**Selection of a crystal from films that contain oxygen for a set ionisation energy**

A search was made among 11 films that contain oxygen for an ionisation energy of 5.793 eV, within 0.090 eV, with each candidate calculated in turn using HSEsol in the unnamed code. The calculations used structures that had previously been relaxed with r2SCAN. The following table records the band gap of the candidates, taken from calculations made earlier.

```
candidate          crystal structure    film  band gap (eV)
MgZn4O5(100)                    C2/m   4.3 Å            1.1
Mg3Zn2CdO6(10-10)               P31m  10.0 Å            3.3
MgZnO2(010)                     C2/m   6.0 Å            2.6
LiNbO3(001)                     C2/c  19.6 Å            4.1
CdO(001)                    P4_2/mnm   7.2 Å            1.8
MgTiO3(0001)                     R-3  13.9 Å            5.2
TiZnO3(0001)                     R-3  13.8 Å            4.8
NaIO4(001)                    I4_1/a  11.4 Å            4.0
TaVO5(010)                    P2_1/m   9.3 Å            2.7
Cs2O(11-20)                     R-3m   6.2 Å            1.7
ThSiO4(110)                 I4_1/amd   7.6 Å            5.6
```

Among films that contain oxygen, a larger band gap had been found mostly to go with a higher ionisation energy in earlier results. The search made use of this trend.

1. For MgTiO3(0001), the first candidate, the calculated ionisation energy was 6.803 eV.
2. Being too high, the result led to the choice of NaIO4(001), a crystal with a smaller band gap of 4.0 eV, which yielded 9.586 eV.
3. Contrary to the rule of thumb, the calculation for NaIO4(001) led away from the target. The band gap was therefore not a complete guide. To lower the result, a candidate with a smaller band gap was selected, namely MgZn4O5(100) (1.1 eV). It gave 5.838 eV.

The crystal was therefore the one sought, and the search concluded.